Which of 11 crystals of space group P3m1 has a mean nearest-neighbour distance of 1.9831 Å, within 0.0400 Å? To answer this, the mean nearest-neighbour distance is calculated for one candidate at a time with PBE in the unnamed plane-wave code.

The table below gives the mean atomic mass of each candidate, which is available in advance.

| candidate | mean atomic mass (u) |
|---|---|
| ZrHfTi2Mo8 | 94.4 |
| Si3GeSn2C4 | 44.2 |
| CuAuSnBi | 147.1 |
| Mg3ZnHg2Se6 | 84.4 |
| Al7Co4Cu3 | 43.9 |
| AlBPN | 20.7 |
| Mg2Zn3CdSe5S | 65.3 |
| Al2BN3 | 17.8 |
| CoNiAsP | 55.9 |
| Si4GeC3 | 27.6 |
| ZnCdO2 | 52.4 |

Guided by earlier results for crystals of space group P3m1, in which a higher mean atomic mass mostly came with a larger mean nearest-neighbour distance, the search picks its candidates accordingly.

1. For the first candidate, Mg3ZnHg2Se6, the mean nearest-neighbour distance comes out as 2.5926 Å.
2. Because the last result is too high, AlBPN is chosen next for its lower mean atomic mass, 20.7 u. It yields 1.7769 Å.
3. A straight line through the last two results places the target at a mean atomic mass of about 36.8 u. Of the remaining candidates, Al7Co4Cu3 comes closest (43.9 u), and it gives 2.4724 Å.
4. According to a linear estimate from the last two results, the target corresponds to a mean atomic mass of about 27.6 u. The nearest remaining candidate is Si4GeC3, at 27.6 u, which yields 1.9590 Å.

The result matches the target of 1.9831 Å within the tolerance, so this is the crystal that was looked for.